### Searching crystals that contain zinc for a target mean nearest-neighbour distance

Which of 9 crystals that contain zinc has a mean nearest-neighbour distance of 1.893 Å, within 0.020 Å? Mean nearest-neighbour distance is calculated one candidate at a time with r2SCAN+D3(BJ) in the unnamed code.

Each candidate with its known mean atomic mass:

| candidate | structure | mean atomic mass (u) |
|---|---|---|
| TiZnF6 | R-3 | 28.40 |
| ScZnGaO4 | Imma | 34.87 |
| Zn2GeSnAs4 | I-4 | 77.72 |
| Zn2SiGeP4 | I-4 | 44.42 |
| MgZnCd2TeSe3 | P1 | 84.88 |
| ZnBe3Se4 | P-43m | 51.04 |
| ZnCuO2 | C2/m | 40.23 |
| ZnHgTeSe | P3m1 | 118.14 |
| Zn2Al2Se5 | P-3m1 | 64.40 |

Among crystals that contain zinc, a higher mean atomic mass has mostly gone with a larger mean nearest-neighbour distance in earlier results. The choice follows this.

Zn2Al2Se5 first: 2.434 Å.

This is too high, so a crystal with a lower mean atomic mass is taken next: TiZnF6, whose mean atomic mass is 28.40 u. It gives 1.888 Å.

It is within tolerance, so this is the crystal sought.